Which of the 8 crystals of space group I-4 has a minimum direct gap of 8.586 eV, within 0.200 eV? We calculate the minimum direct gap of one candidate after another with GLLB-SC in GPAW. The calculations use crystal structures that had already been relaxed with another method, HSE06. For each candidate, the mean atomic mass is known in advance, as the following table shows.

| candidate | mean atomic mass (u) |
|---|---|
| HfSi5N8 | 30.78 |
| ZnAg2SiS4 | 54.68 |
| Ca2SiSnP4 | 43.86 |
| Cd2SiSnP4 | 61.94 |
| Be2GeSnAs4 | 63.63 |
| SiGeO4 | 27.45 |
| SiSnPb2P4 | 85.64 |
| Mg2SiSnAs4 | 61.89 |

Earlier results for crystals of space group I-4 show that those with a higher mean atomic mass mostly have a smaller minimum direct gap, and we use this to guide the choice of the next candidate.

For the first candidate, Ca2SiSnP4, the calculation gives 2.973 eV. Since the result is below the target, we turn to a crystal with a lower mean atomic mass, namely SiGeO4 (27.45 u). It gives 8.559 eV. The search is thus finished after two runs, since this crystal is the one we set out to find.